### Search for a target longitudinal speed of sound among crystals that contain zirconium

The aim is to find, among 16 crystals that contain zirconium, a crystal whose longitudinal speed of sound equals 4.9 km/s to within 0.1 km/s. Candidates are evaluated successively by PET-MAD-S 1.6 calculations with UPET. For every candidate, the mean atomic mass is available beforehand and is summarized in the table.

```
candidate    structure  mean atomic mass (u)
ZrTaCN          P4/mmm                    75
ZrTi3Si4            Cc                    43
Zr2Nb2Si3Ge         Pm                    66
Zr5HfN8           R-3m                    53
Zr2CN             Pmmn                    52
ZrWN            P4/nmm                    96
ZrHfH4            R-3m                    46
ZrNb2CN2        I4/mmm                    53
Zr3HfTiN5           Cm                    57
Zr4Te3SeS4         R3m                    80
Zr2Pb2N3F3        Pmmm                    70
Zr3Hf3C4N2        P321                    74
ZrAg            P4/nmm                   100
Zr2Hf3N5          C2/m                    79
ZrPtGe2         Pmn2_1                   108
ZrHfNb2N4        P-6m2                    64
```

Within crystals that contain zirconium, a higher mean atomic mass has mostly been found together with a lower longitudinal speed of sound in previous results, and this observation informs which candidate is examined next.

1. The initial candidate, ZrTaCN, returns a longitudinal speed of sound of 6.4 km/s.
2. With the result too high, ZrWN is selected for its higher mean atomic mass (96 u). Its calculated value is 4.9 km/s.

Its result meets the target of 4.9 km/s, so this is the crystal that was looked for.